Finding the share of Rh replaced by Al that gives CuRhO2 (R-3m) the wanted Grüneisen parameter

The aim here is to find the share of Rh replaced by Al at which CuRhO2 (R-3m) has a Grüneisen parameter of 1.06, within 0.03. The calculations use PBEsol in VASP 6.6.1. Keep in mind that results exist only at 0, 33.3, 66.7 and 100 %.

We start at 0 %, which gives 0.79. At the end of the range, the first run gave a value that is too low. That leaves settings on one side only. Next is 66.7 %, which gives 0.99. The last two points, joined by a straight line, hit the target at about 90 %. At 100 %, the nearest setting on offer, the result is 1.12. The search ends without a match. The target of 1.06 falls between the results for 66.7 % and 100 %, two neighbouring settings, and neither comes close enough. The nearest is 100 % at 1.12, and a linear estimate puts the target at about 85 %.